This search asks at which strain along [100] under uniaxial stress the volume per atom of Hf3Nb2Mo3N8 (Pm) reaches 10.66 Å³, within 0.01 Å³. PBEsol calculations in SIESTA answer it. A run is possible at -1.5, 0, +1.5 and +3 %, and at no setting in between or beyond.

At +1.5 %, the first calculation yields 10.80 Å³. So far the result is too high. Because stretching a crystal usually gives it more volume, the next run uses -1.5 % and obtains 10.66 Å³. The target, 10.66 Å³, is reached within the tolerance, and the search stops.